### Cu2ZnSnS4 (I-4): density controlled by biaxial strain in the (110) plane

We look for the biaxial strain in the (110) plane that brings the density of Cu2ZnSnS4 (I-4) to 4.28 g/cm³, within 0.01 g/cm³, using BEEF-vdW calculations in VASP. Only the settings 0, +0.8, +1.6 and +2.4 % are available for runs.

At +2.4 % the first run gives 4.24 g/cm³. The result so far is too low. As stretching a crystal usually lowers its density, the search moves to +1.6 %, which yields 4.28 g/cm³. The result is close enough to 4.28 g/cm³, and the search is complete after two runs.